Using LDA in the unnamed code, we vary the pressure for Sc2SeS2 (I-4m2) until its lattice parameter c comes to 15.81 Å, within 0.01 Å. Only the settings 0, 1.5, 3 and 6 GPa are available for runs.

The search begins with a run at 0 GPa, which gives 16.00 Å.

The value so far is too high. Since pressure usually shortens the lattice parameters, the next run uses 1.5 GPa, which gives 15.95 Å.

A straight line through the two latest results hits the target at about 5.7 GPa. The closest setting is 6 GPa, with a result of 15.81 Å.

That is within the tolerance, which ends the search after three runs.